Screening crystals with the fluorite structure for a target minimum optical phonon frequency

Which of 9 crystals with the fluorite structure has a minimum optical phonon frequency of 1212.69 cm⁻¹? A deviation of up to 10.00 cm⁻¹ is accepted. The minimum optical phonon frequency is computed with PBEsol in Quantum ESPRESSO, for one crystal after another.

The following table lists the volume per atom of each candidate. These values come from earlier calculations.

| candidate | volume per atom (Å³) |
|---|---|
| TiCl2 | 19.058 |
| VH2 | 6.017 |
| CoSi2 | 12.477 |
| BaF2 | 19.411 |
| GePb2 | 29.613 |
| SrCl2 | 27.450 |
| CdF2 | 12.982 |
| CdBr2 | 27.002 |
| ZrSe2 | 22.934 |

For crystals with the fluorite structure, earlier results show a trend. Where the volume per atom is larger, the minimum optical phonon frequency is mostly lower. The choice of candidates follows this trend.

Candidate one is TiCl2. It yields 193.17 cm⁻¹.

Since the value is too low, the next crystal needs a smaller volume per atom. VH2 has a volume per atom of 6.017 Å³. Its calculated value is 1207.95 cm⁻¹.

This crystal is the one that was looked for. The search ends here.